## Searching among crystals that contain zirconium for a target mean nearest-neighbour distance

Here the question was which of 13 crystals that contain zirconium reaches a mean nearest-neighbour distance of 1.972 Å, to within 0.030 Å. The candidates were done one after another with PET-MAD-S 1.6 in UPET. What we did know from the start is the mean atomic mass of each crystal:

| candidate | mean atomic mass (u) |
|---|---|
| ZrHf2SnS8 (I-42m) | 68.6 |
| ZrHfN2 (P4/nmm) | 74.4 |
| Zr2HfAl2N5 (R-3m) | 48.5 |
| Zr3TaSi2Ge2 (Pm) | 82.0 |
| Zr4Se3S5 (P1) | 63.5 |
| ZrNbMo2N4 (Cmmm) | 54.0 |
| Zr2NiPtSn2 (R3m) | 112.3 |
| ZrSiC2 (Cm) | 35.8 |
| Zr3Mo3C2N4 (P-3m1) | 53.5 |
| ZrNbSiGe (Pmm2) | 71.2 |
| ZrSe2 (P2_1/c) | 83.1 |
| ZrTi5 (P-6m2) | 55.1 |
| ZrTiO4 (I-4m2) | 33.8 |

For crystals that contain zirconium, earlier results suggest a trend: the mean atomic mass and the mean nearest-neighbour distance tend to rise together, so those with a higher mean atomic mass mostly have a larger mean nearest-neighbour distance. This guides which one to pick.

I started with ZrNbMo2N4, which gives 2.201 Å. The result is above the target. I therefore moved to a crystal with a lower mean atomic mass, namely ZrSiC2 (35.8 u), which gives 1.961 Å. This is close enough to the target of 1.972 Å, so the search ends here, after two runs.